Locating the biaxial strain in the (0001) plane at which Zn2TeS (P3m1) attains a given mean nearest-neighbour distance

For Zn2TeS (P3m1), the question is which biaxial strain in the (0001) plane brings the mean nearest-neighbour distance to 2.3814 Å, within 0.0010 Å. This is answered by calculations with MACE-MPA-0+D3(BJ) in MACE. Runs are limited to -3, -2, -1 and 0 %, and no intermediate settings are available.

Starting at 0 %, we obtain 2.4074 Å. So far the value is too high. It is known that stretching a crystal usually moves its atoms apart. The search therefore moves to -2 %, which gives 2.3894 Å. A straight line through the last two runs reaches the target at about -2.9 %. The nearest available setting is -3 %, which gives 2.3808 Å. This lies within the tolerance, and the search is complete after three runs in total.